Sought is the crystal among 13 crystals of space group Im-3 that contain antimony with a net spin moment per atom of 0.356 μB, within 0.020 μB. The net spin moment per atom is calculated one candidate at a time with PBE in VASP.

The table below lists the volume per atom of every candidate, as obtained in earlier calculations.

```json
[
  {"candidate": "SrFe4Sb12", "volume per atom (Å³)": 23.0},
  {"candidate": "CaFe4Sb12", "volume per atom (Å³)": 22.9},
  {"candidate": "EuOs4Sb12", "volume per atom (Å³)": 24.6},
  {"candidate": "NaFe4Sb12", "volume per atom (Å³)": 22.9},
  {"candidate": "Co4SnSb12", "volume per atom (Å³)": 22.9},
  {"candidate": "BaMn4Sb12", "volume per atom (Å³)": 24.3},
  {"candidate": "CaV4Sb12", "volume per atom (Å³)": 26.3},
  {"candidate": "BaFe4Sb12", "volume per atom (Å³)": 23.3},
  {"candidate": "NaCo4Sb12", "volume per atom (Å³)": 22.7},
  {"candidate": "KCo4Sb12", "volume per atom (Å³)": 22.9},
  {"candidate": "LaCo4Sb12", "volume per atom (Å³)": 23.0},
  {"candidate": "KCr4Sb12", "volume per atom (Å³)": 25.8},
  {"candidate": "FeSb3", "volume per atom (Å³)": 24.1}
]
```

Among crystals of space group Im-3 that contain antimony, a larger volume per atom has mostly been found together with a larger net spin moment per atom in earlier calculations, and the search is guided accordingly.

1. The search starts with SrFe4Sb12, for which 0.116 μB is obtained.
2. Too low. A larger volume per atom is chosen next, that of BaMn4Sb12 (24.3 Å³), which yields 0.353 μB.

With two runs made in total, this crystal is identified as the one sought.